## Screening crystals of space group Imm2 for a target band gap

Which of 9 crystals of space group Imm2 has a band gap of 1.03 eV, to within 0.10 eV? To answer this, candidates are calculated one after another with r2SCANh, using VASP 6.6.1. The geometries were not relaxed in the present calculations. They had been relaxed earlier with PBEsol. The search can draw on the mean atomic mass, which is known for each candidate and listed below.

| candidate | mean atomic mass (u) |
|---|---|
| CsRbSnI5Cl | 111.9 |
| B3PN2 | 15.2 |
| ZrHfTi2O8 | 41.1 |
| GaIn4Sb3As2 | 104.4 |
| BaSrPb2O6 | 73.5 |
| BaSrTi2O6 | 41.7 |
| Si2Ge | 42.9 |
| GaIn4Sb3P2 | 95.6 |
| SrTi2PbO6 | 48.7 |

Within crystals of space group Imm2, earlier results suggest that the band gap is mostly smaller where the mean atomic mass is higher. The candidates are chosen with this in mind.

The first candidate is GaIn4Sb3As2, whose band gap comes out as 0.42 eV.

Since the value falls short of the target, the next candidate was chosen with a lower mean atomic mass. This is GaIn4Sb3P2, at 95.6 u, and the result was 0.64 eV.

The last two results, taken on a straight line, point to a mean atomic mass of approximately 80.0 u. This is best matched among the remaining crystals by BaSrPb2O6, with 73.5 u. The result was 0.97 eV.

The result matches the target of 1.03 eV, so this is the crystal that was looked for.